Task: find the biaxial strain in the (0001) plane at which WS2 (P6_3/mmc) has a volume per atom of 17.879 Å³ ± 0.040 Å³, using PBE+D3(BJ) in VASP. The available settings are -0.8, 0, +0.8 and +1.6 %, and no others.

The run at 0 % comes first and returns 17.413 Å³. The value so far is too low. Since stretching a crystal usually gives it more volume, the next setting is +1.6 %, which gives 17.886 Å³. That meets the target 17.879 Å³ within the tolerance. Search complete after two runs. Interpolation between runs puts the exact value of 17.879 Å³ at about +1.576 %.